## Strain along [001] under uniaxial stress needed for a given basal-plane product of resistivity and mean free path in ZrH2 (I4/mmm)

Goal: find the strain along [001] under uniaxial stress at which the basal-plane product of resistivity and mean free path of ZrH2 (I4/mmm) reaches 20.804 ×10⁻¹⁶ Ω m², within 0.010 ×10⁻¹⁶ Ω m². Calculations with PBE in VASP 6.6.1. Only -3.6, -2.4, -1.2 and 0 % are open for calculation.

Starting at −3.6 %: 20.871 ×10⁻¹⁶ Ω m².

Run one sat at the edge of the available settings and came out too high. With one side left to search, −2.4 % is next. Result: 20.798 ×10⁻¹⁶ Ω m².

The target is met within tolerance after two runs. No further runs.